A search by maximum zone-centre phonon frequency without LO shift among crystals of two elements

The task is to find, among 11 crystals of two elements, one with a maximum zone-centre phonon frequency without LO shift of 266 cm⁻¹, within 20 cm⁻¹. Candidates are calculated one by one with PBEsol in GPAW. Below is the bulk modulus for each candidate, taken from earlier calculations.

| candidate | bulk modulus (GPa) |
|---|---|
| Si5C3 (P-43m) | 165.41 |
| ZrP (rock salt) | 147.77 |
| NbSi2 (I4/mmm) | 183.51 |
| AuSn (NiAs type) | 91.59 |
| TiC (rock salt) | 270.67 |
| GaRu (CsCl type) | 230.32 |
| Ti3Ag (Cu3Au type) | 127.70 |
| MgZn2 (cubic Laves) | 74.41 |
| Ga2Au (antifluorite) | 88.35 |
| AlSb (wurtzite) | 53.94 |
| NbB2 (P6/mmm) | 303.36 |

Earlier data on crystals of two elements help here. Those with a higher bulk modulus tend to have a higher maximum zone-centre phonon frequency without LO shift. So the bulk modulus points to the next candidate.

Ga2Au is calculated first. It gives 154 cm⁻¹. Too low. Next comes a crystal with a higher bulk modulus, Ti3Ag (127.70 GPa). Result: 253 cm⁻¹. That is close enough to 266 cm⁻¹. This crystal is the answer.